The goal is the biaxial strain in the (001) plane at which SiGeO4 (P-42_1m) has a volume per atom of 8.46 Å³, to within 0.01 Å³. Each run uses SCAN in VASP 6.6.1. Runs are possible only at -0.8, 0, +0.8 and +1.6 %.

At 0 %, the result is 8.56 Å³. The value so far is too high. Since stretching a crystal usually gives it more volume, the next setting is -0.8 %. It gives 8.46 Å³. This is within the tolerance. The search ends.